## Candidate films that contain gadolinium for a prescribed band gap

Among 11 films that contain gadolinium, the aim is to find one with a band gap of 2.99 eV, within 0.10 eV. The band gap is calculated with PBE in VASP, one candidate at a time. The mean nearest-neighbour distance of every candidate is known from earlier calculations. The following table collects these values.

| candidate | crystal structure | film | mean nearest-neighbour distance (Å) |
|---|---|---|---|
| GdZn(110) | CsCl type | 5.1 Å | 3.017 |
| NaGdO2(001) | I4_1/amd | 8.0 Å | 2.294 |
| GdFe2Sb2(101) | I4/mmm | 3.8 Å | 2.611 |
| GdTl3(111) | Cu3Au type | 5.5 Å | 3.181 |
| GdCl3(0001) | P6_3/m | 6.1 Å | 2.724 |
| GdN(001) | rock salt | 15.0 Å | 2.406 |
| GdVO4(110) | I4_1/amd | 5.1 Å | 1.817 |
| GdAgS2(11-20) | R3m | 8.8 Å | 2.516 |
| Gd2O3(0001) | P-3m1 | 6.0 Å | 2.330 |
| Gd2YCu3(110) | – | 7 Å, Gd at the surface | 2.933 |
| KGdSeO(11-20) | R3m | 3.8 Å | 2.467 |

For films that contain gadolinium, the band gap has mostly decreased as the mean nearest-neighbour distance increased in earlier results. The choice of the next candidate follows this pattern.

Gd2O3(0001) is calculated first. The result is 2.88 eV.

The result is below the target. Moving to a smaller mean nearest-neighbour distance leads to NaGdO2(001), whose mean nearest-neighbour distance is 2.294 Å. The calculation gives 2.44 eV.

Contrary to the expected trend, NaGdO2(001) takes the value further from the target. This shows that the mean nearest-neighbour distance is not the only factor. The search continues. Since the result is too low, a candidate with a smaller mean nearest-neighbour distance is chosen. GdVO4(110) has a mean nearest-neighbour distance of 1.817 Å and gives 2.94 eV.

With this result the sought crystal is found. The search is complete.